Here it is shown how one of 10 crystals with the Heusler structure can be found with a transverse speed of sound within 0.07 km/s of 3.22 km/s. Each calculation is made with PBEsol in VASP 6.6.1 and covers a single candidate. For each candidate, the mean nearest-neighbour distance has been calculated before. The values are as follows.

```
candidate	mean nearest-neighbour distance (Å)
Ca2AgSb	3.2215
V2WMo	2.6362
Sc2AgAu	2.9154
MgScAg2	2.8818
MnRu2Sn	2.6634
ZnNi2Pb	2.6398
HfAlCu2	2.6561
Cs2HgSe	3.6619
YPd2Pb	2.9369
V2RuW	2.6062
```

In earlier results for crystals with the Heusler structure, crystals with a larger mean nearest-neighbour distance mostly showed a lower transverse speed of sound. Candidates are therefore picked with this trend in mind. The calculation is first made for V2WMo, giving 2.51 km/s. A smaller mean nearest-neighbour distance should bring the value up, so V2RuW is chosen, with 2.6062 Å. Its result is 3.27 km/s. With this crystal the target is reached, so no further candidates need to be calculated.